Using PBEsol in GPAW 26.7.0, we look for a crystal with a density of states near the Fermi level of 0.80 states/eV per atom, within 0.02 states/eV per atom, among 15 films that contain tungsten. The candidates are calculated one by one. For each candidate, the mean nearest-neighbour distance is known from earlier calculations, as shown in the table.

```json
[
  {"candidate": "WMoO4(010)", "crystal structure": "Cmmm", "film": "7.0 Å", "mean nearest-neighbour distance (Å)": 1.9296},
  {"candidate": "WMo2C3(010)", "crystal structure": "Cm", "film": "5.8 Å", "mean nearest-neighbour distance (Å)": 2.0783},
  {"candidate": "W3Mo2(100)", "crystal structure": "C2/m", "film": "10.6 Å", "mean nearest-neighbour distance (Å)": 2.6543},
  {"candidate": "WP(11-20)", "crystal structure": "WC type", "film": "9.6 Å", "mean nearest-neighbour distance (Å)": 2.4222},
  {"candidate": "WMoGe2(10-10)", "crystal structure": "–", "film": "8 Å, Ge at the surface", "mean nearest-neighbour distance (Å)": 2.4997},
  {"candidate": "HfW(110)", "crystal structure": "CsCl type", "film": "11.6 Å", "mean nearest-neighbour distance (Å)": 2.7672},
  {"candidate": "TaWSi2Ge2(010)", "crystal structure": "Amm2", "film": "9.3 Å", "mean nearest-neighbour distance (Å)": 2.5929},
  {"candidate": "W3Si5Ge(010)", "crystal structure": "Fmm2", "film": "13.7 Å", "mean nearest-neighbour distance (Å)": 2.5443},
  {"candidate": "WMoSi3Ge(110)", "crystal structure": "P4mm", "film": "4.6 Å", "mean nearest-neighbour distance (Å)": 2.5290},
  {"candidate": "W2MoSi6(100)", "crystal structure": "C2/m", "film": "7.8 Å", "mean nearest-neighbour distance (Å)": 2.5386},
  {"candidate": "W2Mo(001)", "crystal structure": "–", "film": "14 Å, W at the surface", "mean nearest-neighbour distance (Å)": 2.6739},
  {"candidate": "NbW3(010)", "crystal structure": "Cmmm", "film": "4.5 Å", "mean nearest-neighbour distance (Å)": 2.5909},
  {"candidate": "TaWSi4(010)", "crystal structure": "Cmmm", "film": "8.0 Å", "mean nearest-neighbour distance (Å)": 2.5352},
  {"candidate": "RuWO4(100)", "crystal structure": "Cmmm", "film": "13.5 Å", "mean nearest-neighbour distance (Å)": 1.9055},
  {"candidate": "NbWSi3Ge(010)", "crystal structure": "Amm2", "film": "9.2 Å", "mean nearest-neighbour distance (Å)": 2.5880}
]
```

Among films that contain tungsten, earlier results show the density of states near the Fermi level mostly rising with the mean nearest-neighbour distance: a larger mean nearest-neighbour distance usually means a higher density of states near the Fermi level. This guides the search. We start with NbWSi3Ge(010). Its density of states near the Fermi level is 0.58 states/eV per atom. The result is below the target. We therefore pick a crystal with a larger mean nearest-neighbour distance, HfW(110) (2.7672 Å), and get 1.37 states/eV per atom. From a linear estimate based on the last two runs, the target should lie at a mean nearest-neighbour distance near 2.6379 Å. The closest candidate left is W3Mo2(100), with 2.6543 Å. Its result is 0.71 states/eV per atom. A linear estimate gives a mean nearest-neighbour distance of about 2.6697 Å for the target. The nearest remaining candidate is W2Mo(001) (2.6739 Å), which gives 0.79 states/eV per atom. That meets the target of 0.80 states/eV per atom within the tolerance, so this is the crystal we wanted.